KLaS2 (R-3m): finding the pressure that gives the wanted volume per atom

The question here is which pressure gives KLaS2 (R-3m) a volume per atom of 26.571 Å³, within 0.100 Å³. I calculated it with PBEsol in SIESTA 5.4.2. I have 0, 1.5, 3 and 4.5 GPa to choose from when setting up runs, and nothing in between.

I began with 4.5 GPa and got 25.914 Å³. The result so far is too low. Since pressure lowers the volume per atom, I moved to 3 GPa, which gives 26.604 Å³. That is close enough to 26.571 Å³, so I ended the search here. If I interpolate between runs, the setting for exactly 26.571 Å³ is about 3.07 GPa.